Goal: find the biaxial strain in the (001) plane that brings the density of W2MoSi5Ge (Fmm2) to 8.97 g/cm³, give or take 0.02 g/cm³. Method: LDA, code: GPAW. Only 0, +0.8, +1.6 and +2.4 % are available as settings for a run.

We start at 0 % and get 9.33 g/cm³.

Our last value was too high, and since stretching a crystal usually lowers its density, we know where to look next. The run at +0.8 % gives 9.21 g/cm³.

Drawing a straight line through the last two points puts the target near +2.40 %. So we go to +2.4 %, which gives 8.97 g/cm³.

That is close enough to 8.97 g/cm³ to count, so the search ends after three runs.